## Finding the pressure that gives Na2O (antifluorite) a target band gap

We run GPAW with HSE06@PBE at several values of the pressure until the band gap of Na2O (antifluorite) lies within 0.05 eV of 4.17 eV. A relaxation with PBEsol precedes these calculations and fixes the structures. Runs are possible only at 0, 5, 10 and 15 GPa, and the search therefore stays within this set.

The first run, at 5 GPa, gives 3.86 eV. We are below the target and do not yet know the direction, so we probe 0 GPa. The result is 3.48 eV. Drawing a straight line through the last two results, we expect the target at about 9.1 GPa. The run at 10 GPa, the nearest setting, yields 4.16 eV. That meets the tolerance, so no further run is needed.